The question is which thickness of a film with (100) faces gives Hf4CN (Cmmm) a density of states near the Fermi level of 0.972 states/eV per atom, with a tolerance of 0.020 states/eV per atom. Runs with PBE in Quantum ESPRESSO 7.5 settle it. The calculations cover only the settings 3.8, 7.6, 11.4 and 15.2 Å.

The first run, at 7.6 Å, gives 0.834 states/eV per atom. We are below the target but cannot yet tell which way to move, so we calculate at 3.8 Å as well. This gives 0.967 states/eV per atom. Here the result reaches the target of 0.972 states/eV per atom within the tolerance, and the search ends.